The aim is to find the biaxial strain in the (0001) plane at which ZnTe (wurtzite) has a volume per atom of 30.3 Å³, within 0.1 Å³. Method: PET-OMat-S in UPET. Calculations can be done at 0, +0.8, +1.6 and +2.4 % and at no other setting.

First run: +2.4 %, result 30.7 Å³. +1.6 % comes next, because stretching a crystal usually gives it more volume and the value so far is too high. It gives 30.3 Å³. This is within the tolerance of the target, so the search ends.